The maximum zone-centre phonon frequency without LO shift of crystals with the half-Heusler structure and the search for a target value

A maximum zone-centre phonon frequency without LO shift of 253.41 cm⁻¹ is wanted, within 6.00 cm⁻¹. The candidates are 13 crystals with the half-Heusler structure. Each is calculated in turn, with r2SCAN in the unnamed code. The volume per atom of each candidate is known from earlier calculations. The values are listed below.

```json
[
  {"candidate": "HfRhSb", "volume per atom (Å³)": 20.496},
  {"candidate": "HfPtSn", "volume per atom (Å³)": 21.286},
  {"candidate": "ZrPtSn", "volume per atom (Å³)": 21.618},
  {"candidate": "PdGeAs", "volume per atom (Å³)": 18.604},
  {"candidate": "NiRuSi", "volume per atom (Å³)": 13.644},
  {"candidate": "TiAlCu", "volume per atom (Å³)": 16.084},
  {"candidate": "PdRuGe", "volume per atom (Å³)": 15.841},
  {"candidate": "GdPtSb", "volume per atom (Å³)": 24.280},
  {"candidate": "CaMgGe", "volume per atom (Å³)": 25.733},
  {"candidate": "LuPtBi", "volume per atom (Å³)": 24.190},
  {"candidate": "TiPtSn", "volume per atom (Å³)": 19.749},
  {"candidate": "RbCuSe", "volume per atom (Å³)": 29.124},
  {"candidate": "LiAgO", "volume per atom (Å³)": 12.712}
]
```

Earlier results are available for crystals with the half-Heusler structure. They show that those with a larger volume per atom mostly have a lower maximum zone-centre phonon frequency without LO shift, and the candidates are chosen accordingly.

The first choice is CaMgGe, with a result of 228.17 cm⁻¹. The result is too low. A smaller volume per atom is therefore sought. GdPtSb is chosen (24.280 Å³), and it gives 150.80 cm⁻¹. For GdPtSb, the value moved the wrong way. The volume per atom is therefore not the only factor. The search goes on. Since the result was below the target, I moved to a smaller volume per atom and took PdRuGe (15.841 Å³). This gave 251.46 cm⁻¹. The target of 253.41 cm⁻¹ is met by this crystal. The search stops here.